## Adjustment of share of Cd replaced by Mg toward a set mean nearest-neighbour distance for ZnCdO2 (P-4m2)

The mean nearest-neighbour distance of ZnCdO2 (P-4m2) was to be brought to 2.001 Å, within 0.003 Å, by choosing the share of Cd replaced by Mg. Each run used PBE in the unnamed code. Runs were possible only at 0, 33.3, 66.7 and 100 %.

A first calculation at 66.7 % returned 2.006 Å. One run above the target left the direction open, so the next was made at 0 %. It gave 2.063 Å. The direction was wrong, so the search turned to 100 %, which gave 1.991 Å. Between 66.7 % and 100 %, adjacent among the available settings, the result passed through 2.001 Å. Neither run was within the tolerance, however. The best was 66.7 % (2.006 Å). Linear interpolation placed the target at roughly 78 %.